Tuning the band gap of MgHgSe2 (R3m) by biaxial strain in the (0001) plane

Which biaxial strain in the (0001) plane gives MgHgSe2 (R3m) a band gap of 0.80 eV? The tolerance is 0.01 eV. Runs with GLLB-SC in GPAW 26.7.0 settle this. The structures used here come from an earlier relaxation with PBE. Each run must use one of the settings -1.6, -0.8, 0, +0.8 and +1.6 %.

Starting at 0 % gives a value of 0.91 eV.

The value is too high. One run gives no direction. The second run, at -0.8 %, yields 0.95 eV.

A straight line through the last two runs reaches the target at about +2.20 %. The nearest available setting is +1.6 %. It gives 0.80 eV.

This is close enough to the target. No further runs are needed.